This report covers a search for the pressure that gives Ru (hcp) a mean nearest-neighbour distance of 2.62 Å within 0.01 Å, based on PBE calculations in Quantum ESPRESSO. Calculations are restricted to the settings 0, 4, 8 and 16 GPa.

The initial calculation is made at 0 GPa and returns 2.66 Å. The result so far is too high, and pressure usually brings the atoms closer together. On that basis the search continues with 8 GPa, which returns 2.64 Å.

By a linear estimate the target lies at about 16.0 GPa. The nearest setting, 16 GPa, is run next and gives 2.62 Å. The search ends here, since the result is close enough to the target. Total: three runs.